At which biaxial strain in the (001) plane does the density of SrZnPt (Ima2) reach 8.40 g/cm³, within 0.02 g/cm³? We answer this with calculations using PBE in VASP. For this question, the runs are limited to -1.6, -0.8, 0, +0.8 and +1.6 %. Other settings cannot be computed here.

The first run, at -1.6 %, gives 8.63 g/cm³. The current result is too high. We can use what we know, namely that stretching a crystal usually lowers its density, to pick -0.8 % as the next setting. It gives 8.56 g/cm³.

With a straight line through the two latest results, we expect the target near +1.03 %. The nearest setting we have is +0.8 %, and there we get 8.40 g/cm³. This falls within the tolerance, so the search is finished.